### Reaching a wanted mean nearest-neighbour distance in ZnAlGaS4 (I-4): a scan of the pressure

The question here is which pressure brings the mean nearest-neighbour distance of ZnAlGaS4 (I-4) to 2.2579 Å within 0.0006 Å. It is answered with LDA calculations in GPAW 26.7.0. The choice is limited to 0, 0.5, 1 and 2 GPa, because runs were possible only at these settings.

The first run, at 1 GPa, gives 2.2561 Å. Up to this point the value was too low. It is known that pressure usually brings the atoms closer together, so the search moved to 0 GPa and obtained 2.2626 Å. From a straight line through the last two runs, the target should be reached near 0.72 GPa. The run at 0.5 GPa, the nearest available setting, gives 2.2593 Å. Both 0.5 GPa and 1 GPa miss the target of 2.2579 Å, one from above and one from below, and no setting lies between them. The closer one is 0.5 GPa, which gave 2.2593 Å. Drawing a straight line between the two results gives about 0.72 GPa for the target.